The target is an in-plane stress of 11.3 GPa for W2Mo2Si7Ge (P4mm), within 1.0 GPa. We calculate with r2SCAN in VASP to locate the biaxial strain in the (001) plane that gives it. Runs are available at -2.4, -1.2, +1.2 and +2.4 % and at no other setting.

We start at -1.2 % and obtain -6.3 GPa. With the value too low, the study turns to the side that the physics favours, because more stretching needs more tensile stress. It runs +1.2 % and obtains 5.8 GPa.

From the last two runs, a linear estimate puts the target at about +2.3 %. The run at +2.4 %, the nearest available setting, returns 10.9 GPa. The value is close enough to the target, so the search concludes after three runs.